At which biaxial strain in the (0001) plane does the density of TaVSiC (R3m) reach 8.780 g/cm³, within 0.010 g/cm³? MACE-MPA-0 calculations in MACE answer this. The set of possible settings consists of -1.2, 0, +1.2 and +2.4 % and nothing in between.

We begin with 0 %. The result is 8.678 g/cm³.

The current result is too low. We use the fact that stretching a crystal usually lowers its density and choose −1.2 % as the next setting. This run gives 8.776 g/cm³. The result meets the target 8.780 g/cm³ within the tolerance, and we stop here after two runs.